The task: find one of 11 mercury-doped crystals whose substitution energy is 1.63 eV, within 0.20 eV. We calculate candidates one by one with PBE in VASP 6.6.1. Earlier work gives us the change in volume per atom for all candidates. The table collects them.

```
candidate    crystal structure                      defect  change in volume (%)
ScAlIn2N4                P-42m  Hg-doped, cell of 32 atoms                   3.2
In2O3                     R-3c  Hg-doped, cell of 30 atoms                   1.3
Cu3AgO2                   R-3m  Hg-doped, cell of 24 atoms                   3.2
Zn5SeS4                    I-4  Hg-doped, cell of 30 atoms                   1.9
AlAgSe2                  I-42d  Hg-doped, cell of 32 atoms                   1.8
Li2VAlO4                  P2/m  Hg-doped, cell of 32 atoms                   5.8
AlGa2In2Sb5                 Cm  Hg-doped, cell of 30 atoms                  -0.4
NaNO3                     R-3c  Hg-doped, cell of 40 atoms                   3.9
LaTl3               Cu3Au type  Hg-doped, cell of 32 atoms                  -0.3
GaInO3                      Cm  Hg-doped, cell of 30 atoms                   2.5
AlGa5As6                  P3m1  Hg-doped, cell of 36 atoms                   1.1
```

We draw on earlier results for mercury-doped crystals. In these, a larger change in volume per atom mostly means a higher substitution energy. That steers the choice.

Hg-doped AlGa2In2Sb5 goes first. It gives 0.67 eV. Below the target. Next comes Hg-doped AlGa5As6, with a larger change in volume per atom of 1.1 %. It gives 1.51 eV. This is within the tolerance of the target, and the search stops after two runs.